For ScAl2BiO6 (I-42m), the pressure is changed until the lattice parameter a is 5.23 Å, within 0.01 Å. All runs are done with SevenNet-0 in SevenNet. Only the values 0, 2.5, 5, 7.5 and 10 GPa can be sampled in the calculations.

A first run at 0 GPa yields 5.26 Å. The value is too high at this point. We moved to 2.5 GPa, since pressure usually shortens the lattice parameters. The new value is 5.23 Å. The value is within the tolerance. No further runs are needed. The search took two runs.